## Setting the biaxial strain in the plane normal to [001] for a given pressure of Ti2InB2 (P-6m2)

For Ti2InB2 (P-6m2), the biaxial strain in the plane normal to [001] is to be found at which the pressure comes to 7.4 GPa, with a tolerance of 0.2 GPa. The runs are done with PBE in the unnamed code. No settings other than -2.73, -2.47, +1.35, +1.63 and +1.81 % are accessible for the runs.

The search is started at -2.47 %, where 7.1 GPa results.

Because stretching a crystal lowers the pressure in it, a value that is too low indicates on which side the next setting should lie. The setting -2.73 % was taken and yielded 7.9 GPa. The search ends without a setting inside the tolerance. Of the two neighbouring settings -2.73 % and -2.47 %, whose results enclose the target of 7.4 GPa, the closer one is -2.47 %, at 7.1 GPa. Linear interpolation between them places 7.4 GPa at about -2.57 %.